The question is at which pressure the minimum direct gap of HfWO5 (I4mm) reaches 1.644 eV, within 0.020 eV. I answered it with PBEsol calculations in VASP. You can't pick an arbitrary value here. Runs are possible only at 0, 4, 8 and 12 GPa.

The run at 0 GPa is the starting point, and it yields 1.478 eV. The first run already used the setting at the end of the range, and the value came out too low. That leaves only the settings on one side to try, so the next run was 4 GPa. It gave 1.545 eV. Moving on in the same direction, to 12 GPa, gives 1.799 eV. A linear estimate from the last two runs says about 7.1 GPa. So the next run is at 8 GPa, the nearest available, giving 1.631 eV. That meets the target within the tolerance, and the search ends here.